# The pressure needed for a target mean nearest-neighbour distance in Mg2SiGeN4 (Pc)

We want the pressure at which Mg2SiGeN4 (Pc) has a mean nearest-neighbour distance of 1.829 Å, to within 0.001 Å. To find it we run PBEsol in the unnamed code at several settings. Runs are possible only at 0, 2.5, 5 and 10 GPa.

The first run, at 0 GPa, gives 1.843 Å. The value so far is too high. Since pressure usually brings the atoms closer together, the next setting to try is 2.5 GPa, which gives 1.836 Å. From the last two runs, a straight line predicts the target at roughly 5.0 GPa. The nearest setting on offer is 5 GPa. It yields 1.829 Å. This is close enough to the target of 1.829 Å, and the search stops after three runs.

For reference, here are all the runs from this entry, in the order they were done.

```
pressure (GPa)  mean nearest-neighbour distance (Å)
0                                             1.843
2.5                                           1.836
5                                             1.829
```